Among 9 crystals of two elements, the search is for one with an estimated Vickers hardness of 6.95 GPa within 0.50 GPa, using PBE+D3 calculations in SIESTA, one candidate at a time.

From earlier calculations, the bulk moduli of the candidates are as follows.

```
candidate    structure  bulk modulus (GPa)
GaSb       zinc blende                50.1
AlN           wurtzite               194.4
InP        zinc blende                60.4
InN           wurtzite               115.2
GaN           wurtzite               184.8
GaAs       zinc blende                67.8
AlSb       zinc blende                54.2
InSb       zinc blende                40.0
InAs       zinc blende                50.4
```

Earlier results for crystals of two elements show that those with a higher bulk modulus mostly have a higher estimated Vickers hardness, and this guides the choice. The search opens with GaN, which gives 16.23 GPa. Too high. Next comes GaAs, whose bulk modulus is lower, at 67.8 GPa, and its result is 6.31 GPa. Too low. Next comes InN, whose bulk modulus is higher, at 115.2 GPa, and its result is 7.28 GPa. Thus the crystal being looked for is found after three runs.